Locating a target band gap among crystals of space group P-4

Here the task is to find, among 8 crystals of space group P-4, a crystal with a band gap of 1.3 eV, within 0.1 eV. The band gap is calculated in the unnamed code with r2SCAN, candidate by candidate.

Earlier calculations give the mean nearest-neighbour distance of each candidate, as listed below.

```
candidate     mean nearest-neighbour distance (Å)
LiI3O8                                      1.863
ScGaP2O8                                    1.593
MgCdSi2As2P2                                2.370
MgSiSbAs                                    2.514
NaLiI6O16                                   1.871
ScGaN2O8                                    1.463
ScGaAs2O8                                   1.716
ZnGeAsP                                     2.383
```

Among crystals of space group P-4, a larger mean nearest-neighbour distance has mostly gone together with a smaller band gap in earlier results, and the choice of candidates follows this trend.

The first candidate is MgCdSi2As2P2, whose band gap comes out as 1.7 eV. The value exceeds the target, so the search moves to a larger mean nearest-neighbour distance, taking MgSiSbAs (2.514 Å). Its result is 1.3 eV. With this result the search is complete after two runs, and this crystal is the one sought.